At which biaxial strain in the (10-10) plane does the density of SiGe (P-6m2) come to 4.016 g/cm³, within 0.005 g/cm³? To answer this, r2SCAN calculations are run in VASP at several settings. Runs are available only at the following settings: -1.5, -1, -0.5 and 0 %.

A first run is made at 0 %. It gives 3.924 g/cm³. Because stretching a crystal usually lowers its density, and the value so far is too low, the workflow moves to -0.5 %. This run gives 3.955 g/cm³.

A linear estimate from the last two results places the target near -1.48 %. The next run is therefore at -1.5 %, the closest setting available, and it gives 4.019 g/cm³. This value matches 4.016 g/cm³ within the tolerance, which ends the search.